Adjustment of thickness of a film with (100) faces to obtain a given density of states near the Fermi level in Ti2N (rutile)

The search described here concerns the thickness of a film with (100) faces at which the density of states near the Fermi level of Ti2N (rutile) attains 1.413 states/eV per atom, allowing a deviation of 0.040 states/eV per atom. It relies on calculations with r2SCAN, run in the unnamed code. Only the settings 5, 9.9, 14.9 and 19.8 Å are accessible to calculation.

An initial calculation at 19.8 Å yields 0.631 states/eV per atom. Because the initial run employed an extreme setting and its result fell short of the target, the search can continue in one direction only. The setting 9.9 Å is taken next and yields 0.903 states/eV per atom. Although the previous step moved toward the target, it fell short. The search continues further at 5 Å, which yields 1.414 states/eV per atom. The result is therefore close enough to the target of 1.413 states/eV per atom, and the search ends after three runs.